The pressure at which the density of TiFe (CsCl type) equals 6.958 g/cm³ within 0.010 g/cm³ is sought. Calculations are carried out with MACE-MPA-0 in MACE. Only the settings 0, 2, 4 and 8 GPa are available for runs.

At 0 GPa, a value of 6.671 g/cm³ is obtained in the first run. The value obtained so far is too low. Since pressure raises the density, the next run is made with 4 GPa, which gives 6.820 g/cm³. From a linear estimate based on the last two results, the target is expected near 7.7 GPa. The closest setting that can be used is 8 GPa, where 6.958 g/cm³ is obtained. With this result inside the tolerance, the search is complete after three runs.